Searching point defects in crystals that contain zinc for a given maximum gap near the Fermi level

This brief searches 9 point defects in crystals that contain zinc for one whose maximum gap near the Fermi level is 0.54 eV, to within 0.02 eV. Each candidate is calculated in turn with PBEsol, using CP2K. The distance to the site's neighbours of each candidate is known from earlier calculations and is listed below.

| candidate | crystal structure | defect | mean distance to neighbours (Å) |
|---|---|---|---|
| Zn2TeSe | P-4m2 | 12.5% Sb | 2.5760 |
| ZnTe | zinc blende | 3.7% Cl | 2.6540 |
| NaZnAs | P4/nmm | 25% Te, +2.25% biaxial strain in the (001) plane | 2.8190 |
| Zn2CdSe3 | P3m1 | In-doped, cell of 24 atoms | 2.6701 |
| ZnCdSeS | R3m | Al-doped, cell of 32 atoms | 2.3618 |
| Ba3ZnN2O | P4/mmm | As-doped, cell of 28 atoms | 2.2019 |
| ZnCdTe2 | P3m1 | 5.56% As | 2.4727 |
| MgZnO2 | P-4m2 | 25% In, +2% biaxial strain in the (001) plane | 2.1207 |
| ZnSnP2 | I-42d | B-doped, cell of 40 atoms | 2.0478 |

Within point defects in crystals that contain zinc, those with a larger distance to the site's neighbours have mostly shown a smaller maximum gap near the Fermi level in earlier results, and this guides the search.

First in line is Al-doped ZnCdSeS, with a calculated value of 0.27 eV. This is too low, so a crystal with a smaller distance to the site's neighbours is tried next: B-doped ZnSnP2, whose distance to the site's neighbours is 2.0478 Å. It gives 0.89 eV. A linear estimate from the last two results places the target near a distance to the site's neighbours of 2.2251 Å. The closest remaining candidate is As-doped Ba3ZnN2O (2.2019 Å), which yields 0.73 eV. The search ends here without a match. From the results so far and the rule that guided the search, the wanted crystal should have a distance to the site's neighbours between 2.2019 Å and 2.3618 Å, but none of the untried candidates falls in that range. The closest result came from As-doped Ba3ZnN2O, at 0.73 eV.